Which of 11 crystals of space group P-3m1 has an effective hole mass of 1.21 mₑ, within 0.05 mₑ? To answer this, candidates are calculated one after another with PBEsol in VASP 6.6.1. Earlier calculations provide the minimum direct gap of each candidate, as listed below.

```
candidate,minimum direct gap (eV)
Li6I3N,2.2
In2AgF3,1.1
Ti2CN4,1.4
Sr2ZrSnS6,0.6
BaMg2P2,1.7
LaSc2AlO6,3.1
LaScAl2O6,3.9
Li2ZrN2,2.4
Ba3Hf2TiO9,2.8
LiSbTe2,0.8
LaSc2BiO6,2.1
```

Earlier results for crystals of space group P-3m1 show that those with a larger minimum direct gap mostly have a larger effective hole mass. This was used to guide the choice of the next candidate. The first calculation, for Li2ZrN2, gives 0.50 mₑ. This is too low, so a crystal with a larger minimum direct gap is next: LaScAl2O6, whose minimum direct gap is 3.9 eV. It gives 1.66 mₑ. A linear estimate from the last two results points to a minimum direct gap of about 3.3 eV. The closest remaining candidate is LaSc2AlO6, with 3.1 eV, which gives 1.24 mₑ. This crystal is therefore the one the search was looking for.